Calculations with PBEsol in VASP are run on 14 crystals of space group Pm in turn. The aim is a mean nearest-neighbour distance of 2.604 Å. The tolerance is 0.030 Å.

The mean atomic mass of every candidate is already known and is listed below.

| candidate | mean atomic mass (u) |
|---|---|
| MgZnPI | 61.89 |
| Zr2Hf2Si3Ge | 87.04 |
| Mg4Te2SeS | 57.93 |
| Si3C | 24.07 |
| Si8GeSnC10 | 26.81 |
| ScVAlAs | 49.45 |
| Ni3PtSiGe3 | 77.14 |
| CoPt2RuSi4 | 82.81 |
| Al7CoNi4Pt2 | 62.34 |
| ZrCu2PbS4 | 69.22 |
| HfTi3Si4 | 54.30 |
| InAg7AuBi | 127.59 |
| YScAl2N4 | 30.48 |
| Ge2Sn2SeS3 | 69.73 |

Earlier results for crystals of space group Pm show that those with a higher mean atomic mass mostly have a larger mean nearest-neighbour distance. This guides the choice of candidates. The first candidate is Ni3PtSiGe3. Its mean nearest-neighbour distance comes out as 2.346 Å. The target is higher than this result. The next choice is Zr2Hf2Si3Ge, whose mean atomic mass is higher, at 87.04 u. It gives 2.581 Å. This crystal meets the tolerance. The search among candidates is complete.